Finding the share of Ga replaced by Al that gives Ga4Te2SeS (P3m1) the wanted density

For Ga4Te2SeS (P3m1), I look for the share of Ga replaced by Al that brings the density to 5.075 g/cm³, with a tolerance of 0.070 g/cm³. Each run is a PBE+D3(BJ) calculation in VASP 6.6.1. For this question, I am limited to 0, 25, 50, 75 and 100 %.

At 25 % the calculation gives 4.715 g/cm³. The value is too low. With only one run I cannot tell in which direction to move, so I try 50 % next and obtain 4.369 g/cm³. Since the last step took me further from the target, the next run is at 0 %, on the other side. It yields 5.062 g/cm³. With this I have reached 5.075 g/cm³ within the tolerance, after three runs in all.